The aim here is to find the pressure at which the density of states near the Fermi level of Co2Ni2Pd (R-3m) reaches 1.152 states/eV per atom, within 0.005 states/eV per atom. Calculations with PBE in FLEUR provide the answer. The structures themselves were not optimized in this step but had already been relaxed with PBEsol. Runs are available at 0, 5, 10 and 20 GPa and at no other settings.

The search begins at 0 GPa, where the result is 1.214 states/eV per atom.

The search began at the edge of the range, where the result turned out too high. That narrowed the options to settings on one side only, and the following run, with 10 GPa, gives 1.154 states/eV per atom.

That is within the tolerance, so the search ends there, after two runs.